To find out at which share of Si replaced by As the lattice parameter a of ZrTiSi4 (F222) equals 4.9328 Å within 0.0010 Å, a series of PBEsol runs was made in VASP 6.6.1. The available runs cover 0, 4.17, 6.25 and 25 %, and nothing in between or beyond.

A first calculation at 25 % comes out at 4.9593 Å. An extreme setting was tried first. The value there is too high. Only one direction is left open. Setting 4.17 % is run next. It yields 4.9293 Å.

From the last two runs, a linear estimate gives roughly 6.6 %. The next run is at 6.25 %, the nearest available, and gives 4.9323 Å. This is close enough to the target of 4.9328 Å, and the search ends after three runs.